Goal: find which of 14 crystals that contain indium has a band gap of 1.68 eV, within 0.10 eV. We calculate the band gap one candidate at a time with PBE in GPAW 26.7.0. Before these calculations, all structures had been relaxed with PBEsol. We already have the mean atomic mass for all candidates, listed here:

```
candidate,mean atomic mass (u)
AlInSbN (P3m1),69
Sc3Ga2InN6 (C2/m),39
GaIn2Sb3 (Imm2),111
Al2In3As2P3 (Cm),64
In2Se3 (P6_1),93
GaIn2W2C (Amm2),113
Al2GaInSb4 (Cm),91
Sc2GaInO6 (P-6m2),37
AlInAsP (Cc),62
AlGaIn4Sb6 (Cm),107
In2PN (R3m),69
GaInB2N4 (I-4),33
In5As2P3 (Imm2),82
GaInSbAs (R3m),95
```

Among crystals that contain indium, a higher mean atomic mass mostly goes with a smaller band gap in earlier results. We use that to guide the choice.

The first run is In2Se3, giving 1.09 eV. Too low, so we chose In5As2P3, with a lower mean atomic mass of 82 u. It gives 0.20 eV. That went the wrong way for In5As2P3. Mean atomic mass clearly isn't the whole story, but the search goes on. With the result below the target, Sc3Ga2InN6 is chosen for its lower mean atomic mass of 39 u. It gives 1.65 eV. That settles it: this is the crystal we were looking for.